I tried to determine the pressure at which LiScF4 (R-3m) reaches a band gap of 5.833 eV, allowing a deviation of 0.005 eV. All runs were done with AM05 in VASP. For the geometry of each crystal I used structures relaxed earlier with PBE. Only 0, 2.5, 5 and 7.5 GPa could be used as settings in my runs.

For a starting point I chose 0 GPa. This gave 5.932 eV.

The starting setting was already at the limit of the range, and the value was too high, so only one direction was left to search. The run with 5 GPa gave 5.865 eV.

The straight line through the two most recent points meets the target at about 7.4 GPa, so I chose 7.5 GPa as the nearest possible setting. This gave 5.834 eV.

That is close enough to the target of 5.833 eV, and the search ended after three runs.